**Selection of a crystal with a target band gap from crystals that contain hydrogen**

From a set of 8 crystals that contain hydrogen, a crystal with a band gap of 5.79 eV, allowing a deviation of 0.10 eV, is to be found. Each candidate is calculated individually in VASP at the DD-r2SCANH level. Relaxed structures from HSE06+D3 served as input for the calculations reported here. The mean atomic mass of each candidate is already known and is listed in the following table.

```
candidate,mean atomic mass (u)
H4C9N2O (C2/m),9.8
H4SeCN2 (P2_12_12),15.4
H5C5SN3 (P-1),9.9
H2C7S6 (P-1),18.6
H5C5N3O (P-1),8.8
H4SeCN2 (Pmc2_1),15.4
TeH5C5N3 (P-1),16.8
SnH9C3Cl (P2_1/m),14.2
```

For crystals that contain hydrogen, it is known from earlier results that a higher mean atomic mass is mostly accompanied by a smaller band gap. This trend is used to select the next candidate. The calculation of TeH5C5N3 is carried out first and gives 2.89 eV. A lower mean atomic mass is sought in the next candidate because the last result lies below the target. This leads to H5C5SN3, with 9.9 u, which gives 4.49 eV. This result is below the target, so a crystal with a lower mean atomic mass is taken next: H5C5N3O, whose mean atomic mass is 8.8 u. It gives 5.76 eV. The target is thereby met within the tolerance, and this crystal is taken as the one looked for.